Question: at which biaxial strain in the (001) plane does the in-plane stress of B2AsN (P-4m2) come to -10.030 GPa, within 0.900 GPa? I answer it with GFN1-xTB calculations in tblite. The available settings are -2, -1, +1 and +2 %, and nothing in between.

The first run, at +2 %, gives 8.055 GPa.

Current result: too high. Because more stretching needs more tensile stress, the next setting is -1 %. It gives -4.629 GPa.

Drawing a straight line through the last two results, I expect the target at about -2.3 %. At -2 %, the nearest setting, the result is -9.677 GPa.

This is close enough to -10.030 GPa. The search ends after three runs.